This section determines, by PBEsol calculations in VASP 6.6.1, the pressure for which the mean nearest-neighbour distance of MnGaCo2 (Heusler) is 2.4201 Å, within 0.0030 Å. The admissible settings for a run are limited to 0, 4, 8 and 12 GPa.

At 0 GPa, the first run yields 2.4391 Å.

At this stage the result was too high. It is known that pressure usually brings the atoms closer together. Accordingly, the search moved to 8 GPa, where the calculated value was 2.4118 Å.

The straight line through the two most recent points crosses the target at about 5.6 GPa. A run at 4 GPa, the nearest available setting, gives 2.4249 Å.

Between the adjacent settings 4 GPa and 8 GPa the calculated value passes the target of 2.4201 Å, but neither result is within the tolerance. Interpolating linearly gives an estimated setting of about 5.5 GPa. The closest result obtained is that for 4 GPa, 2.4249 Å.